# Which strain along [111] under uniaxial stress gives BaSrTi2O6 (Fm-3m) the maximum zone-centre phonon frequency without LO shift I want

I wanted the strain along [111] under uniaxial stress at which BaSrTi2O6 (Fm-3m) has a maximum zone-centre phonon frequency without LO shift of 838.4 cm⁻¹, to within 2.0 cm⁻¹. To find it, I ran rigid-ion Morse in LAMMPS. Runs are possible at -3, -1.5, 0, +1.5 and +3 % and at no other settings.

The first run, at 0 %, gives 812.2 cm⁻¹. The result is too low. I made a second run at +3 % to find the direction, and it gives 789.1 cm⁻¹. The linear estimate from the last two points is about -3.4 %. I ran the closest available setting, -3 %, and got 837.1 cm⁻¹. This meets the target of 838.4 cm⁻¹ within the tolerance, and I stopped after three runs.

The table below lists every run from this page in the order they were done.

```
strain (%)  max. phonon at Γ, no LO shift (cm⁻¹)
0                                          812.2
3                                          789.1
-3                                         837.1
```